**Which pressure puts the volume per atom of GaAuTe2 (R-3m) where we want it**

We want the pressure at which GaAuTe2 (R-3m) has a volume per atom of 24.37 Å³, give or take 0.07 Å³. The runs below use PBE in VASP 6.6.1. For this one, runs can be done at 0, 1, 2 and 4 GPa and nowhere in between.

At 0 GPa the result is 24.95 Å³.

At this point the result is too high. The physics helps here: pressure lowers the volume per atom. So 2 GPa is the sensible next step, and it returns 24.20 Å³.

The results at 0 GPa and 2 GPa fall on either side of the target. A run at 1 GPa, between the two, gives 24.56 Å³.

Between 1 GPa and 2 GPa the result passes through 24.37 Å³, yet both land outside the tolerance. There is no setting in between to try. Of the two, 2 GPa comes closer, giving 24.20 Å³. Interpolating linearly, the target would be reached at roughly 1.5 GPa.